## Setting the mean nearest-neighbour distance of B2PN (R3m) by adjusting the biaxial strain in the (0001) plane

Using LDA in VASP 6.6.1, we look for the biaxial strain in the (0001) plane that brings the mean nearest-neighbour distance of B2PN (R3m) to 1.6560 Å, within 0.0008 Å. Any answer must be taken from the settings that can actually be run, which are -2.4, -1.6, -0.8 and 0 %.

A first calculation at 0 % yields 1.6733 Å. As stretching a crystal usually moves its atoms apart, and the result so far is too high, -1.6 % is tried next. It yields 1.6621 Å.

A linear estimate from the last two runs gives about -2.47 %. The nearest setting we can use is -2.4 %, and it yields 1.6564 Å. That is within the tolerance, and the search is complete.